**Setting the minimum direct gap of GeS (single layer) by biaxial strain in its plane**

The target is a minimum direct gap of 2.70 eV for GeS (single layer), within 0.01 eV. To find the biaxial strain in its plane that gives it, runs with HSEsol in VASP were made. The crystal structures were relaxed with PBE before these calculations. Runs are restricted to -0.5, 0, +0.5 and +1 %, and no intermediate settings can be computed.

A first run at -0.5 % results in 2.57 eV.

Because the opening run already used the outermost setting and came out too low, the search could move in one direction only. The next run used +0.5 %, with the result 2.66 eV.

According to a straight line through the last two runs, about +0.94 % should meet the target. The run at +1 %, the closest setting, gives 2.70 eV.

The target of 2.70 eV is met within the tolerance, and no further runs are needed.